The linear thermal expansion coefficient at 300 K of AlIr (CsCl type) is to be brought to 8.8 ×10⁻⁶/K, with a tolerance of 0.1 ×10⁻⁶/K, by varying the share of Ir replaced by Rh. All values are obtained from PET-OMAD-S calculations in UPET. It is assumed that runs are possible at 0, 25, 50, 75 and 100 % and at no other settings.

First, the calculation is carried out at 0 %. The result is 8.4 ×10⁻⁶/K.

The first run was made at the extreme setting, and the value obtained is too low. Only settings on one side remain, so 50 % is taken next. It gives 8.8 ×10⁻⁶/K. The result agrees with the target within the tolerance, so the search is stopped after two runs.